### Selecting from crystals that contain germanium by band gap

The search covers 11 crystals that contain germanium and looks for a band gap of 1.23 eV ± 0.05 eV. Each candidate gets its own r2SCAN-L calculation in VASP. The geometries are those relaxed beforehand with r2SCAN+rVV10. Already known for each candidate is the mean atomic mass, listed here:

\begin{tabular}{lr}
\hline
candidate & mean atomic mass (u) \\
\hline
GePb3Se4 (C2/m) & 126.26 \\
Ge4SeS3 (Pm) & 58.21 \\
GeS (Pnma) & 52.34 \\
GeSnPb6Se8 (Cm) & 129.14 \\
ZnGe2H6 (P2\_1/c) & 24.08 \\
GeSe (Pnma) & 75.80 \\
Mg2ZnGe3O6 (Pm) & 35.66 \\
ZnGe4PbN2 (P-6m2) & 73.89 \\
Ge4Se3S (Pm) & 69.94 \\
Ge2Sb2Te5 (P-3m1) & 114.09 \\
Ge2SeS (Pmc2\_1) & 64.07 \\
\hline
\end{tabular}

Earlier results for crystals that contain germanium show a trend: as the mean atomic mass grows, the band gap mostly falls. This trend steers the choice of the next candidate.

The first candidate is GeS, with a band gap of 1.30 eV. That is too high, so the next candidate has a higher mean atomic mass: Ge4SeS3, at 58.21 u. It gives 1.29 eV. The result exceeds the target. We move to a higher mean atomic mass and pick Ge2SeS (64.07 u), which gives 1.24 eV. The result matches the target of 1.23 eV within the tolerance. This is the crystal the search looks for.